I wanted to find the biaxial strain in the (010) plane at which Sr2Mn2O5 (Pbam) had an in-plane stress of -1.9 GPa, to within 0.4 GPa, and ran r2SCAN calculations in VASP to find it. The set of settings open to calculation was -1.5, -0.75, +0.75 and +1.5 %, and nothing else.

At -1.5 %, the first result was -3.9 GPa. With the result too low, I used the fact that more stretching needs more tensile stress to pick the side of the next step. +0.75 % gave 1.7 GPa.

The last two runs, joined by a straight line, pointed to about -0.70 %. The closest setting I could use was -0.75 %, and it gave -1.9 GPa. That matched the target of -1.9 GPa within the tolerance, so I stopped.